**A search for a set effective electron mass across crystals of space group Cm that contain oxygen**

Goal: pick, from 8 crystals of space group Cm that contain oxygen, a crystal with an effective electron mass of 0.124 mₑ within 0.007 mₑ. The effective electron mass comes from PBE+D3(BJ) runs in CP2K, one candidate at a time. A prior PBE relaxation fixes the structures used here. The table below lists the minimum direct gap of each candidate from earlier calculations.

| candidate | minimum direct gap (eV) |
|---|---|
| LuGa3O6 | 2.1 |
| La4S5O | 2.4 |
| Zn2Al3InO8 | 2.1 |
| MgZn4CdO6 | 0.7 |
| AlGaIn2O6 | 1.7 |
| AlGaO3 | 3.1 |
| Ga2Cd3SnO8 | 0.4 |
| MgZn2Cd3O6 | 0.4 |

For crystals of space group Cm that contain oxygen, earlier results link a larger minimum direct gap to a larger effective electron mass in most cases, and the search follows this trend.

1. The first calculation, for AlGaO3, returns an effective electron mass of 0.306 mₑ.
2. Too high. The next choice is LuGa3O6, with a smaller minimum direct gap of 2.1 eV, and it returns 0.259 mₑ.
3. Above target. Next comes MgZn4CdO6, with a smaller minimum direct gap (0.7 eV), and the result is 0.153 mₑ.
4. To bring the value down, we pick a crystal with a smaller minimum direct gap, Ga2Cd3SnO8 at 0.4 eV. It gives 0.127 mₑ.

With 0.127 mₑ, Ga2Cd3SnO8 satisfies the target of 0.124 mₑ. We stop after four runs.